Using r2SCAN in VASP, I searched for the biaxial strain in the (001) plane at which the volume per atom of AmO2 (fluorite) equals 13.198 Å³, within a tolerance of 0.020 Å³. Please keep in mind that the runs are restricted to 0, +0.75, +1.5 and +2.25 %.

The first run, at 0 %, gave 12.927 Å³. With the result too low, I relied on the fact that stretching a crystal usually gives it more volume. That points towards +0.75 %, which gave 13.059 Å³. A linear estimate from the last two runs places the target at about +1.54 %. I ran the nearest available setting, +1.5 %, and obtained 13.193 Å³. As this is within the tolerance, no further runs were needed. The search took three runs in total.